What we set out to find was the biaxial strain in its plane that brought the maximum zone-centre phonon frequency without LO shift of Al4TeSe2S (single layer) to 436 cm⁻¹ within 1 cm⁻¹, using LDA calculations in VASP 6.6.1. Only the settings 0, +1.5, +3 and +6 % are admissible for the calculations.

We opened with a run at 0 %. It returned 462 cm⁻¹.

That first run, at the outermost setting, gave a value that was too high. Nothing lay past it, so we went the other way to +1.5 %, and the result was 455 cm⁻¹.

The linear estimate from the last two runs put the target at about +5.6 %, so we went to +6 %, the nearest available setting. That gave 436 cm⁻¹.

That fell inside the tolerance, and we were done after three runs.

For reference, this is every run we made, listed in the order we made them.

| strain (%) | max. phonon at Γ, no LO shift (cm⁻¹) |
|---|---|
| 0 | 462 |
| 1.5 | 455 |
| 6 | 436 |